At what biaxial strain in the (001) plane does the mean nearest-neighbour distance of GaInCu2Se4 (I-4) come to 2.4806 Å, within 0.0020 Å? To answer this, we carried out PBE calculations with GPAW 26.7.0. Only the settings -3, -1.5, 0, +1.5 and +3 % are accessible in these calculations.

At +3 %, the first calculation yields 2.4904 Å. At this point the value is too high. It is known that stretching a crystal usually moves its atoms apart. Following this, we chose +1.5 %, which gives 2.4804 Å. This is within the tolerance, so the search is complete.